Tuning the density of B8SbAsP6 (Amm2) through the strain along [001] under uniaxial stress

The aim is to find the strain along [001] under uniaxial stress that brings the density of B8SbAsP6 (Amm2) to 3.942 g/cm³ within 0.005 g/cm³. We calculate this with PBEsol in VASP. We compute this quantity only at -3.6, -2.4, -1.2 and 0 %.

A first calculation at 0 % gives 3.903 g/cm³.

Because stretching a crystal usually lowers its density and the present value is too low, we choose -1.2 % as the next setting. It gives 3.930 g/cm³.

This moves toward the target without reaching it. A further step to -3.6 % gives 3.983 g/cm³.

With the target between the values at -3.6 % and -1.2 %, the next run goes to -2.4 %. It yields 3.957 g/cm³.

Neither -2.4 % nor -1.2 % yields a result within the tolerance, although the target of 3.942 g/cm³ lies between them. We report -1.2 % as the closest, with 3.930 g/cm³, and a straight line through both results meets the target at about -1.7 %.